This section determines, by PET-OMat-S calculations in UPET, the biaxial strain in the (010) plane that brings the volume per atom of Hf2Ti2VSi3 (Pm) to 16.65 Å³ with a tolerance of 0.02 Å³. It should be borne in mind that the workflow permits runs at -1.5, -0.75, 0, +0.75 and +1.5 % alone.

Run one is made at 0 % and gives 16.53 Å³. It is known that stretching a crystal usually gives it more volume. With the present value too low, the search therefore moves to +0.75 %, which returns 16.65 Å³. The result is within tolerance, which concludes the search.